We search 11 iodine-doped crystals for a substitution energy of -0.310 eV, within 0.050 eV, calculating one candidate at a time with SevenNet-l3i5+D3(BJ) in SevenNet.

For each candidate, the distance to the site's neighbours is already known from previous calculations:

| candidate | crystal structure | defect | mean distance to neighbours (Å) |
|---|---|---|---|
| NaAgBr2 | R-3m | I-doped, cell of 28 atoms | 3.0272 |
| Sn4Se3S5 | Pm | I-doped, cell of 24 atoms | 3.0436 |
| Ga2CuAgTe2Se2 | C2 | I-doped, cell of 40 atoms | 2.7744 |
| HfTiCl8 | P2 | I-doped, cell of 30 atoms | 2.8471 |
| W3MoTe2Se6 | Pmm2 | I-doped, cell of 24 atoms | 2.7140 |
| W4Te3Se5 | P3m1 | I-doped, cell of 36 atoms | 2.7237 |
| Ga3InS4 | P3m1 | I-doped, cell of 32 atoms | 2.9095 |
| Mo2Se3S | P3m1 | I-doped, cell of 36 atoms | 2.7033 |
| Hf2Se3S | P3m1 | I-doped, cell of 24 atoms | 2.9283 |
| ZrHf3Se8 | P-3m1 | I-doped, cell of 36 atoms | 2.9583 |
| FeSe2 | Pnnm | I-doped, cell of 24 atoms | 2.5400 |

Previous work on iodine-doped crystals shows that their distances to the site's neighbours and substitution energies mostly move in opposite directions, which guides the selection.

The calculation for I-doped HfTiCl8, the first candidate, gives 0.959 eV.

The result is above the target. We turn to I-doped NaAgBr2, whose distance to the site's neighbours is larger at 3.0272 Å, and obtain 0.397 eV.

This is too high, so a crystal with a larger distance to the site's neighbours is next: I-doped Sn4Se3S5, with 3.0436 Å. It gives -0.466 eV.

No crystal meeting the condition was found in three runs. Taken together with the guiding rule, the results narrow the wanted distance to the site's neighbours to the interval between 3.0272 Å and 3.0436 Å. The untried candidates all lie outside it, so the search ends. The closest value obtained was -0.466 eV, for I-doped Sn4Se3S5.